Finding the biaxial strain in the (010) plane that gives Ga2AsP (Cm) a chosen band gap

We want the biaxial strain in the (010) plane at which Ga2AsP (Cm) has a band gap of 0.960 eV, give or take 0.040 eV, and find it with PBEsol in VASP 6.6.1. The runs are restricted to 0, +1, +2 and +3 %. No other settings can be used.

Starting at +2 %, the result is 0.667 eV.

The value is too low, but one run alone does not tell us which way to move. A second run at +3 % gives 0.462 eV.

From a straight line through the last two runs, the target should lie near +0.6 %. A run at +1 %, the nearest setting on offer, gives 0.870 eV.

The result moved towards the target without reaching it, so 0 %, further along, is next. It yields 1.066 eV.

None of the available settings is within the tolerance. The target, 0.960 eV, falls between the results for 0 % and +1 %, and these two are neighbours. Of the two, +1 % is closer, with 0.870 eV. Drawing a straight line between the two results gives about +0.5 % for the target.